The question is which of 10 crystals of 5 elements reaches a mean nearest-neighbour distance of 2.62 Å, within 0.03 Å. Each candidate is calculated in turn, with PBEsol in Quantum ESPRESSO 7.5. Each candidate's mean atomic mass is already available:

| candidate | structure | mean atomic mass (u) |
|---|---|---|
| AlGaIn2B2As6 | Cm | 66.46 |
| Ba3NbGa3Si2O14 | P321 | 43.23 |
| Sc6Al3Ga2BN12 | P31m | 27.88 |
| Ga2In2SbAsP2 | Pm | 78.46 |
| BaSrHfNbO6 | F-43m | 59.23 |
| HfTiWMoO8 | Pm | 52.84 |
| In2CuAgTe2Se2 | C2 | 101.77 |
| Ti2NbVPdSi3 | Pmm2 | 53.78 |
| ZnBe3Cd2Te3Se3 | P31m | 78.08 |
| Al3In5Sb6AsP | Pm | 93.22 |

Guide for the search: in earlier results for crystals of 5 elements, the mean nearest-neighbour distance is mostly larger where the mean atomic mass is higher.

The first candidate, Sc6Al3Ga2BN12, gives 1.89 Å.

The last result is too low, so the search moves to a higher mean atomic mass. Al3In5Sb6AsP (93.22 u) gives 2.62 Å.

This crystal meets the target. The search is complete.